Finding the strain along [010] under uniaxial stress that gives Na4PtRuSb4 (C2/m) a chosen volume per atom

For Na4PtRuSb4 (C2/m), which strain along [010] under uniaxial stress gives a volume per atom of 26.010 Å³? Within 0.010 Å³ is close enough. Calculations with PBE in GPAW 26.7.0 will tell. Calculations can be run at 0, +0.75, +1.5 and +2.25 %, and at no other setting.

We start at 0 %. The result is 25.843 Å³. So far the value is too low. Since stretching a crystal usually gives it more volume, the search moves to +0.75 %. The result is 25.925 Å³. A straight line through the last two runs reaches the target at about +1.53 %. The nearest setting available is +1.5 %. It gives 26.007 Å³. That lies within the tolerance. The search is complete after three runs.

Here are all the runs from this section, listed in the order they were made.

| strain (%) | volume per atom (Å³) |
|---|---|
| 0 | 25.843 |
| 0.75 | 25.925 |
| 1.5 | 26.007 |